### Selecting a crystal from crystals of space group I4mm by its minimum direct gap

The question in this part is which of 8 crystals of space group I4mm has a minimum direct gap of 5.8 eV, within 0.2 eV, where the minimum direct gap is calculated for one candidate at a time with HSE06@PBE in GPAW. Before these calculations, the structures of the crystals had been relaxed with a different method, PBE.

The table below lists the known mean atomic mass of all the candidates.

```
candidate     mean atomic mass (u)
TaNbO5                        50.6
Ca4BiSbO                      72.4
Ca4BiAsO                      65.7
Cs2InSbBrCl5                  76.0
CaYGaO4                       37.5
La3LuCl4O4                    66.5
Ca4BiPO                       59.5
Cs2InBiBrCl5                  84.7
```

Since earlier results for crystals of space group I4mm show that a higher mean atomic mass generally comes with a smaller minimum direct gap, this was used as a guide in the search.

Starting with Ca4BiAsO, the minimum direct gap comes out as 2.1 eV. As this is too low, a crystal with a lower mean atomic mass was needed, so TaNbO5 (mean atomic mass of 50.6 u) came next and gave 3.1 eV. Since the result is too low, I chose a crystal with a lower mean atomic mass next, namely CaYGaO4 (37.5 u), and it gives 5.9 eV. This meets the target of 5.8 eV within the tolerance, so the search ends with this crystal after three runs.